The question was at which share of N replaced by As the lattice parameter c of GaN (wurtzite) reached 5.228 Å, within 0.070 Å. We answered it with PBEsol calculations in Quantum ESPRESSO. The available settings were 0, 12.5, 50, 87.5 and 100 %. No others could be used.

At 87.5 %, the first run gave 6.376 Å. This was too high. With one run only, the direction was unknown. A run at 50 % gave 5.860 Å. We drew a straight line through the last two results. It hit the target near 4 %. We ran the closest setting, 0 %, and got 5.187 Å. That fell within the tolerance. No further run was needed.